# Finding the biaxial strain in the (110) plane that gives LiZnN (half-Heusler) the wanted density

The aim is to locate the biaxial strain in the (110) plane for which LiZnN (half-Heusler) has a density of 4.84 g/cm³, accurate to 0.01 g/cm³, and SIESTA 5.4.2 calculations at the PBE+D3 level serve this purpose. It should be kept in mind that the available settings are limited to -0.8, 0, +0.8 and +1.6 %.

Starting at 0 %, one obtains 4.95 g/cm³. The result so far was too high, and since stretching a crystal usually lowers its density, the next run used +0.8 %, which gave 4.90 g/cm³. A linear estimate based on the two latest runs gives roughly +1.76 %, and the calculation at the closest available setting, +1.6 %, returns 4.84 g/cm³. As this result falls within the tolerance around the target of 4.84 g/cm³, the search stopped at this point.

Each of the calculations discussed above is listed in the table that follows, in the order in which it was run.

| strain (%) | density (g/cm³) |
|---|---|
| 0 | 4.95 |
| 0.8 | 4.90 |
| 1.6 | 4.84 |